This entry searches 12 crystals of space group P3m1 for a bulk modulus of 78 GPa within 6 GPa, calculating one candidate at a time by PBE in the unnamed plane-wave code. Earlier calculations give the following values of mean nearest-neighbour distance for the candidates.

| candidate | mean nearest-neighbour distance (Å) |
|---|---|
| In3As2P | 2.629 |
| Mg4SiSn3As8 | 2.523 |
| Si2Sn | 2.490 |
| Ga3InP4 | 2.408 |
| Ga3AsP2 | 2.399 |
| MgZnSe2 | 2.511 |
| Sc3Ga5N8 | 1.996 |
| InB3N4 | 1.609 |
| NaCuCl2 | 2.428 |
| AlGaBAs3 | 2.285 |
| TiSiC2 | 1.946 |
| Mg2Cd2TeSe3 | 2.651 |

Among crystals of space group P3m1, a larger mean nearest-neighbour distance has mostly gone with a lower bulk modulus in earlier results. I let this guide which candidate to try.

1. I start with MgZnSe2 and obtain 50 GPa.
2. The result stays under the target, so the next candidate should have a smaller mean nearest-neighbour distance. For Ga3InP4, with 2.408 Å, I get 70 GPa.
3. On a straight line through the last two results the target lies at a mean nearest-neighbour distance of about 2.367 Å, so I go to Ga3AsP2, which comes nearest among the rest at 2.399 Å. It yields 71 GPa.
4. That is too low, so I turn to a crystal with a smaller mean nearest-neighbour distance: AlGaBAs3, whose mean nearest-neighbour distance is 2.285 Å. It gives 75 GPa.

The search is complete after four runs, since this is the crystal sought.